### Finding the shear strain between [001] and [110] that gives Co3Cu3Pt2 (P4mm) the wanted mean nearest-neighbour distance

To find out at which shear strain between [001] and [110] the mean nearest-neighbour distance of Co3Cu3Pt2 (P4mm) equals 2.538 Å within 0.002 Å, a series of EAM runs was made in LAMMPS. Runs exist for 0, +1.8, +3.6 and +5.4 % and for no other settings.

We start at +5.4 %, which gives 2.500 Å. At the end of the range, the first run gave a value that is too low. That leaves settings on one side only. Next is +3.6 %, which gives 2.515 Å.

A straight line through the last two runs reaches the target at about +0.8 %. The nearest available setting is 0 %, which gives 2.542 Å. Somewhere between 0 % and +3.6 % the target is reached. A run at +1.8 %, in that range, gives 2.531 Å. Between the neighbouring settings 0 % and +1.8 % the result passes the target of 2.538 Å, but both miss it by more than the tolerance. So no setting fits. The closest one is 0 %, with 2.542 Å, and a straight line between the two results crosses the target at about +0.7 %.